At what biaxial strain in the (001) plane does the volume per atom of NbWO4 (I-4m2) reach 11.565 Å³, to within 0.030 Å³? This question is addressed here by calculations with PBE in VASP 6.6.1. The set of settings at which calculations were possible is limited to 0, +0.8, +1.6 and +2.4 %.

The first calculation, at 0 %, gives 11.504 Å³. Given that the present result is too low, and given that stretching a crystal usually gives it more volume, the appropriate next setting is +1.6 %. It gives 11.829 Å³. The target therefore lies between the results at 0 % and +1.6 %, and the next calculation is placed at +0.8 %, between the two. It gives 11.666 Å³. Between the adjacent settings 0 % and +0.8 % the result passes the target of 11.565 Å³, but neither lies within the tolerance. The nearest result is that of 0 %, namely 11.504 Å³. By linear interpolation, the target would be reached at about +0.30 %.